Among 13 crystals that contain aluminium, I look for an effective hole mass of 1.795 mₑ within 0.080 mₑ. Each candidate is calculated in turn with r2SCAN in GPAW. Earlier calculations give the minimum direct gap for each candidate, as summarised below.

```
candidate   structure  minimum direct gap (eV)
ScAlAs2         P-4m2                     1.66
AlGaAg2Te4        I-4                     1.17
Zn2Al3InO8       R-3m                     3.63
NbAlPb2O6        Pmm2                     1.93
AlIn3As4           Pm                     0.61
MgAl2Se4       spinel                     2.26
KAlSiO4          P6_3                     5.34
YAl5N6         P4/mmm                     1.09
Sc2AlBN4           Pm                     0.79
AlGaIn2As4      P-42m                     0.76
Al2TeS2        I4_1md                     3.28
Al4AsP3            Pm                     2.15
LaZrAlPbO6      F-43m                     3.70
```

Since earlier results for crystals that contain aluminium mostly pair a larger minimum direct gap with a larger effective hole mass, I use the minimum direct gap to pick which candidate to try. The first candidate is NbAlPb2O6, for which I obtain 0.507 mₑ. The value lies below the target, so I select Zn2Al3InO8, with a larger minimum direct gap of 3.63 eV. I find 1.786 mₑ. This crystal is the one sought, as its value is close enough to 1.795 mₑ to meet the tolerance.